Here the pressure is varied until the calculated volume per atom of SrHfAl2O6 (P4/mmm) lies within 0.030 Å³ of 9.503 Å³. All runs use PET-OMAD-S in UPET. The available settings are 0, 5, 10 and 15 GPa, and runs at any other setting are not possible.

The first run, at 5 GPa, gives 9.693 Å³. The latest result is too high. The next setting is taken from the side indicated by the fact that pressure lowers the volume per atom, so the search proceeds to 15 GPa, where the value is 9.310 Å³. From the last two points, a linear estimate places the target at roughly 10.0 GPa. The run at 10 GPa, the closest setting on offer, returns 9.492 Å³. The value is close enough to the target, and the workflow ends the search at this point.

For reference, the runs described so far are listed below in the order in which they were performed.

```
pressure (GPa),volume per atom (Å³)
5,9.693
15,9.310
10,9.492
```